The target was an ionisation energy of 5.93 eV, within 0.09 eV. The candidates were 13 films with (11-20) faces. I calculated one at a time, with r2SCAN in VASP. The structures were relaxed first, with LDA. These calculations used them as they were.

Earlier calculations give the band gap for each candidate:

| candidate | crystal structure | film | band gap (eV) |
|---|---|---|---|
| LiNbO3(11-20) | R3c | 7.6 Å | 3.1 |
| Al2AsP(11-20) | P3m1 | 7.8 Å | 2.1 |
| AlGa4As3P2(11-20) | R3m | 5.9 Å | 0.5 |
| GaInN2(11-20) | – | 8 Å, In at the surface | 1.1 |
| ZnCdPF(11-20) | P-6m2 | 8.1 Å | 1.5 |
| NaLuS2(11-20) | R-3m | 7.6 Å | 3.0 |
| MgZnSe2(11-20) | R3m | 8.1 Å | 3.0 |
| YScAlN3(11-20) | P3m1 | 9.5 Å | 1.3 |
| InSb(11-20) | wurtzite | 11.4 Å | 1.2 |
| SrAgAs(11-20) | P6_3/mmc | 4.4 Å | 0.9 |
| AlGaSbAs(11-20) | P3m1 | 8.3 Å | 1.3 |
| MgZnO2(11-20) | R3m | 4.8 Å | 2.5 |
| Ga2In2As3P(11-20) | R3m | 6.1 Å | 0.5 |

Earlier results help here. For films with (11-20) faces, those with a larger band gap mostly show a higher ionisation energy. So the band gap guides the search. First up was MgZnSe2(11-20). The result was 6.22 eV. The value was too high, so the next candidate needed a smaller band gap. Al2AsP(11-20) has 2.1 eV. Its result was 5.95 eV. That matches 5.93 eV within the tolerance. This is the one. It took two runs.